Target: a minimum direct gap of 2.473 eV for BeSe (NiAs type), within 0.006 eV. The setting to vary is the pressure. All runs use LDA in FLEUR. The geometries were not relaxed in these runs. They had been relaxed with HSE06 before. Settings are fixed in advance. They are 0, 2, 4, 6 and 8 GPa, and runs are possible at these only.

The first run is at 0 GPa. It gives 2.368 eV. Run one sat at the edge of the available settings. It came out too low. The remaining candidates all lie on one side. Next is 2 GPa. Its value is 2.398 eV. The target is still ahead in the same direction. The next setting is 4 GPa. It yields 2.428 eV.

Right direction, too small a step. The search continues at 6 GPa. It gives 2.457 eV. A straight line through the last two runs reaches the target at about 7.1 GPa. The nearest available setting is 8 GPa. It gives 2.485 eV. The target, 2.473 eV, sits between two neighbouring settings. These are 6 GPa and 8 GPa. Each result is outside the tolerance. 8 GPa gives the nearer value, 2.485 eV. Interpolating between them gives roughly 7.1 GPa.